**Finding the pressure that gives TiC (rock salt) a target lattice parameter a**

This workflow searches for the pressure that brings the lattice parameter a of TiC (rock salt) to 4.2635 Å (tolerance 0.0020 Å). Each run is a GFN1-xTB calculation in tblite. No intermediate settings are available, as runs are limited to 0, 3, 6 and 9 GPa.

We start at 6 GPa, which gives 4.2494 Å. At this point the result is too low. It is known that pressure usually shortens the lattice parameters, so the search moves to 3 GPa, obtaining 4.2643 Å. This meets the target of 4.2635 Å within the tolerance, which concludes the search. For reference, interpolating between runs places exactly 4.2635 Å at around 3.16 GPa.